Among 9 crystals that contain indium, one with a minimum direct gap of 0.4 eV, to within 0.1 eV, is sought. Each candidate is calculated in turn with r2SCAN+D3(BJ) in GPAW. Geometries were taken from a prior relaxation with r2SCAN.

Known values of the mean atomic mass for all candidates are given below.

```
candidate,mean atomic mass (u)
Al2Ga3InN6 (R3),38.50
InAgSe2 (I-42d),95.16
Al2InSb2As (Cm),81.20
InAlN2 (Pmc2_1),42.45
In5As2P3 (C2),81.69
Al2InAsP2 (I-4m2),50.94
Ga3InAs4 (Amm2),77.96
Al2In2Sb3As (Pmm2),90.48
AlGaIn2P4 (Cm),56.28
```

Among crystals that contain indium, a higher mean atomic mass has mostly gone with a smaller minimum direct gap in earlier results. The search uses this to pick the next candidate. For In5As2P3, the first candidate, the minimum direct gap comes out as 0.6 eV. Too high, so the search moves to a higher mean atomic mass. Al2In2Sb3As, with 90.48 u, gives 0.7 eV. With Al2In2Sb3As, the result moves the wrong way despite the rule of thumb, so the mean atomic mass does not explain everything. The search proceeds. Since the value is above the target, InAgSe2 is chosen for its higher mean atomic mass of 95.16 u. Its result is 0.4 eV. This crystal meets the target of 0.4 eV, so the search stops here.